## Finding the biaxial strain in the (0001) plane that gives SiGe (R-3m) a target strain normal to the plane

We want the biaxial strain in the (0001) plane at which SiGe (R-3m) has a strain normal to the plane of -0.39 %, give or take 0.04 %. The runs below use PBEsol in CP2K. Only the following settings are available for the runs: -1, -0.5, +0.5 and +1 %.

I started at -0.5 %, which gives 0.20 %. The value so far is too high. Since a crystal that is stretched in a plane usually gets thinner across it, the next setting to try is +0.5 %, and that gives -0.20 %. From the last two results, a straight line hits the target at roughly +0.97 %. The nearest setting, +1 %, gives -0.39 %. The result is within the tolerance around the target, which ends the search after three runs.